This search looks for the pressure at which the lattice parameter b of TiTaVGe3 (Imm2) comes to 5.063 Å, within 0.010 Å, using r2SCAN in VASP. The search is limited to the settings 0, 5, 10 and 15 GPa.

The search begins at 0 GPa, with a result of 5.149 Å. The value so far is too high. Since pressure usually shortens the lattice parameters, the search moves to 5 GPa, which gives 5.091 Å. The last step moved in the right direction but not far enough, so the next run goes further, to 10 GPa. It gives 5.041 Å. The target of 5.063 Å lies between the results for 5 GPa and 10 GPa, which are neighbouring settings, but neither result falls within the tolerance. The closest is 10 GPa, with 5.041 Å. A straight line between the two results reaches the target at about 7.8 GPa.